Determination of the thickness of a film with (100) faces at which HfO2 (P4_2/nmc) attains a prescribed electron affinity

For HfO2 (P4_2/nmc), the thickness of a film with (100) faces is sought at which an electron affinity of 1.97 eV is obtained, with a tolerance of 0.02 eV. All runs were carried out with PBE in VASP 6.6.1. Only the settings 3.6, 5.4, 7.2 and 9 Å could be sampled in the runs.

A first run at 5.4 Å gives 2.24 eV. This value is too high. Since a single run does not show in which direction the setting must be changed, a second calculation is performed at 9 Å, which gives 1.96 eV. Since the deviation from 1.97 eV is within the tolerance, this setting was accepted and the search was terminated after two runs.